The in-plane stress of ZnHgSeS (P3m1) depends on the biaxial strain in the (11-20) plane. We look for the setting that gives 0.49 GPa, within 0.10 GPa. Each run uses Stillinger-Weber in LAMMPS. Our data set gives results at -1, -0.5, +0.5 and +1 % only.

Run one uses +1 % and yields 1.01 GPa. Here more stretching needs more tensile stress. Our result is too high, so +0.5 % is the sensible next step. It yields 0.52 GPa. The result is within the tolerance, so no further run is needed.